**A crystal with the wanted effective hole mass among crystals of space group I4/mmm that contain sulfur**

Which of 10 crystals of space group I4/mmm that contain sulfur has an effective hole mass of 0.792 mₑ, to within 0.030 mₑ? I answer it with PBEsol in VASP 6.6.1, one candidate after another. We already have the band gap for every candidate from earlier calculations. They are:

| candidate | band gap (eV) |
|---|---|
| MgGe2SeS2 | 0.402 |
| SrS2 | 1.435 |
| Ba3Lu2S6 | 1.381 |
| Ba3Zr2S7 | 0.367 |
| Sr3Sc2S6 | 1.053 |
| La2TeS2 | 1.069 |
| Ba3Y2S6 | 1.542 |
| MgSn2SeS2 | 0.314 |
| MgPb2SeS2 | 0.892 |
| Mg4PbS5 | 0.479 |

Among crystals of space group I4/mmm that contain sulfur, a larger band gap mostly goes with a larger effective hole mass, according to earlier results. That guides which candidate I try.

1. MgSn2SeS2 goes first, at 0.150 mₑ.
2. The result falls short, so a crystal with a larger band gap comes next. For SrS2 (1.435 eV) I get 0.804 mₑ.

That is within the tolerance, so this is the crystal the search was for.